revPBE calculations in the unnamed code are used to find the volume per atom at which C (diamond) has a pressure of −0.4 GPa, to within 0.8 GPa. Calculations can be done at 5.757, 5.785, 5.987 and 6.217 Å³ only.

Initial setting 6.217 Å³ gives −28.1 GPa.
So far the result is too low. Because a smaller volume means a higher pressure, the search moves to 5.987 Å³. The result there is −15.4 GPa.
On a straight line through the last two runs, the target falls at about 5.715 Å³. The run at 5.757 Å³, closest to that, gives 0.0 GPa.
That lies close enough to the target of −0.4 GPa, and the search stops here after three runs.